Setting the density of GaInSbP (R3m) through control of strain along [11-20] under uniaxial stress

For GaInSbP (R3m), the strain along [11-20] under uniaxial stress is sought at which the density comes to 5.163 g/cm³, with a tolerance of 0.005 g/cm³. Each run uses PBEsol as implemented in VASP. The available runs are restricted to the settings -1.5, 0, +1.5 and +3 %.

The initial run is made at 0 % and gives 5.174 g/cm³.

It is known that stretching a crystal usually lowers its density. With the present value too high, the appropriate next setting is +1.5 %, and it gives 5.147 g/cm³. The results for 0 % and +1.5 % enclose the target of 5.163 g/cm³, but both miss it by more than the tolerance, and no other setting lies between them. The best available result is 5.174 g/cm³, for 0 %. A linear estimate puts the target at about +0.6 %.